# Selection of a crystal by transverse speed of sound from crystals of space group P6/mmm

Which of 12 crystals of space group P6/mmm has a transverse speed of sound of 2.330 km/s, within 0.200 km/s? We calculated the transverse speed of sound with PBEsol in VASP 6.6.1, one candidate at a time.

The known values of the mean atomic mass for the candidates are given in the following table.

| candidate | mean atomic mass (u) |
|---|---|
| YZr3B8 | 37 |
| YB2 | 37 |
| LaAl3Ag2 | 73 |
| SrIn2 | 106 |
| Hf3AlB8 | 54 |
| YAg2 | 102 |
| LaAl3Pd2 | 72 |
| CdCu5 | 72 |
| LaCu5 | 76 |
| Mg3ScB8 | 17 |
| SrPd5 | 103 |
| Cu2Mo | 74 |

Earlier results establish a tendency within crystals of space group P6/mmm: those with a higher mean atomic mass mostly have a lower transverse speed of sound. The candidates were chosen with this in mind.

1. We began with SrIn2, for which the transverse speed of sound is 1.971 km/s.
2. With the value below the target, the search moved to SrPd5, a crystal with a lower mean atomic mass (103 u), which gives 2.425 km/s.

This agrees with the target of 2.330 km/s within the tolerance, so this crystal is the one sought, identified after two runs.